To find which of 11 crystals of space group I-4 reached a minimum direct gap of 4.50 eV, within 0.10 eV, candidates were calculated singly with r2SCAN in VASP 6.6.1.

For each candidate, the formation energy was known from previous calculations. These values are collected in the following table.

\begin{tabular}{lr}
\hline
candidate & formation energy (eV/atom) \\
\hline
Ga2HgTe4 & -0.3707 \\
TiSnS4 & -0.8336 \\
ScHf2TaO8 & -3.6526 \\
LaHf2TaO8 & -3.6221 \\
Ca2SiSnP4 & -0.6863 \\
ZnGa2Se4 & -0.7692 \\
Ga2HgSe4 & -0.6019 \\
InCu2BS4 & -0.5274 \\
CaGa2Se4 & -1.1269 \\
Ga2HgS4 & -0.6782 \\
Ba2WTeO8 & -2.4148 \\
\hline
\end{tabular}

Previous calculations on crystals of space group I-4 had shown a tendency for the minimum direct gap to be smaller when the formation energy was higher. That tendency guided which candidate came next. The first candidate was Ca2SiSnP4, with a minimum direct gap of 2.19 eV. The result fell short, so a crystal with a lower formation energy came next. Ba2WTeO8, at -2.4148 eV/atom, gave 3.84 eV. Since the value was below the target, LaHf2TaO8 was tried next, with a lower formation energy of -3.6221 eV/atom. The result was 4.46 eV. This was the crystal in question, since its value lay within the tolerance of the target.